For Ga7As3P4 (R3), the biaxial strain in the (0001) plane is varied until the maximum zone-centre phonon frequency without LO shift is within 0.5 cm⁻¹ of 373.6 cm⁻¹. The runs use PBEsol in the unnamed plane-wave code. Only the following settings can be computed: -0.5, 0, +0.5 and +1 %.

The search begins at +0.5 %, which gives 366.5 cm⁻¹. A second run at 0 % is needed to establish the direction, since the first value is too low. It gives 370.1 cm⁻¹. The last two runs define a straight line that meets the target at about −0.49 %. Running at the nearest available setting, −0.5 %, gives 373.7 cm⁻¹. The result lies close enough to the target of 373.6 cm⁻¹, so no further run is needed.